# Screening crystals of space group P3m1 that contain tin for a target Fermi velocity

Out of 13 crystals of space group P3m1 that contain tin, the goal is one with a Fermi velocity of 5.63 ×10⁵ m/s, within 0.30 ×10⁵ m/s. Candidates are calculated one after another with PBE in FLEUR MaX-R8.1. The crystal structures were relaxed beforehand with PBEsol, not with the method used for these values. The mean atomic mass is already known for every candidate, as listed below.

| candidate | mean atomic mass (u) |
|---|---|
| InNiAuSn | 122.30 |
| NiAgPdSn | 97.92 |
| InAuPtSn | 156.40 |
| AuPdSnBi | 157.77 |
| InAgAuSn | 134.59 |
| InNiPdSn | 99.66 |
| GeSnPbC | 102.64 |
| CuAuPdSn | 121.41 |
| InCuAuSn | 123.51 |
| TiSnTe | 98.06 |
| GaAuPdSn | 122.96 |
| TiSnS | 66.21 |
| AuPdSnSb | 135.97 |

Earlier results for crystals of space group P3m1 that contain tin show that those with a higher mean atomic mass mostly have a higher Fermi velocity. That is a useful guide when choosing the next candidate. The first candidate is TiSnTe, and its Fermi velocity comes out at 4.32 ×10⁵ m/s. Too low. A higher mean atomic mass should help, so GeSnPbC is next, with a mean atomic mass of 102.64 u, and it gives 6.61 ×10⁵ m/s. To bring the value down, the next candidate needs a lower mean atomic mass. That is InNiPdSn, with 99.66 u, which gives 5.75 ×10⁵ m/s. So this crystal is the one, found after three runs.